The aim is to find, among 13 crystals of space group Im-3m that contain platinum, one with a mean nearest-neighbour distance of 2.736 Å, within a tolerance of 0.010 Å. The calculations use r2SCAN in VASP and are done one candidate at a time.

The mean atomic mass of each candidate is already known and is listed below.

```
candidate,mean atomic mass (u)
In4Pt,130.87
Ag4Pt,125.31
Tl4Pt,202.52
Zn7Pt3,104.29
Zr4Pt7Ge6,127.43
Al3Ni4Pt,63.85
In7Pt3,138.90
Ga7Pt3,107.33
Cd7Pt3,137.21
Li4Pt,44.57
Pt3Sn7,141.62
Au4Pt,196.59
Hg4Pt,199.49
```

For crystals of space group Im-3m that contain platinum, earlier results suggest that a higher mean atomic mass usually comes with a larger mean nearest-neighbour distance, and the search follows this. For the first candidate, Ga7Pt3, the mean nearest-neighbour distance comes out as 2.580 Å. The value lies below the target. The next candidate, Au4Pt, has a higher mean atomic mass of 196.59 u and yields 2.601 Å. Since the value falls short of the target, Tl4Pt was taken next because of its higher mean atomic mass of 202.52 u. The result is 2.872 Å. Since the result exceeds the target, the next choice is Hg4Pt, whose mean atomic mass of 199.49 u is lower. It yields 2.730 Å. That matches the target of 2.736 Å, so this crystal is the one sought.